For PbTiO3 (P4mm), we look for the strain along [110] under uniaxial stress that gives a minimum direct gap of 1.674 eV, to within 0.008 eV. Each run is an LDA calculation in SIESTA. We can carry out runs at 0, +0.8, +1.6 and +2.4 % and at no other settings.

The search opens with a run at 0 %, which gives 1.739 eV. Starting at an end of the range gave a value that was too high. That leaves a single direction to search in, and the next choice is +1.6 %. It yields 1.635 eV. Drawing a straight line through the last two results, we expect the target at roughly +1.00 %. We run at +0.8 %, the closest available setting, and obtain 1.678 eV. This meets the tolerance, and no further runs are needed.